Search over biaxial strain in the (010) plane for a target strain normal to the plane of AuTe2I (Pmma)

The task was to determine at which biaxial strain in the (010) plane AuTe2I (Pmma) has a strain normal to the plane of 1.6 % to within 0.2 %. I answered it with r2SCAN runs in VASP 6.6.1. The available settings are limited to -3, -1.5, +1.5 and +3 %, and I have no runs at any other value.

At +1.5 %, the first result was -0.7 %. So far the result is too low. It is known that a crystal that is stretched in a plane usually gets thinner across it. On that basis I continued with -1.5 %, which gave 0.8 %. From a straight line through the last two runs I expected the target near -3.1 %. The run at -3 %, the nearest setting, gave 1.7 %. The result lies within the tolerance of the target, so no further runs are needed.